Finding a crystal with a given density of states near the Fermi level among crystals that contain niobium

The search covers 10 crystals that contain niobium. Sought: a density of states near the Fermi level of 0.414 states/eV per atom within 0.020 states/eV per atom, calculated with PBE in GPAW, one candidate per run.

Mean nearest-neighbour distance of each candidate, from earlier calculations:

```
candidate         mean nearest-neighbour distance (Å)
NbGe2Pb2C (P3m1)                                 2.51
NbMoN2 (Pmm2)                                    2.20
NbCoNiRu (Pmmm)                                  2.64
Li4NbO4 (I4/m)                                   1.95
Nb2CrFe (P4/mmm)                                 2.66
NbGe3 (Pm-3n)                                    2.66
NbV2Si6 (C222)                                   2.51
NbMo2Si6 (C222)                                  2.56
MgNbC2 (P4/mmm)                                  2.23
Ti3NbSi4 (Pmmm)                                  2.60
```

For crystals that contain niobium, mean nearest-neighbour distance and density of states near the Fermi level have mostly risen together in earlier results: a larger mean nearest-neighbour distance, a higher density of states near the Fermi level. Candidates are picked accordingly. For Li4NbO4, calculated first, the result is 0.032 states/eV per atom. A larger mean nearest-neighbour distance should raise the result. Candidate MgNbC2 (2.23 Å) gives 0.486 states/eV per atom. Straight-line estimate: mean nearest-neighbour distance 2.19 Å. Next: NbMoN2, at 2.20 Å. Result 0.408 states/eV per atom. This crystal is the one sought. Search complete.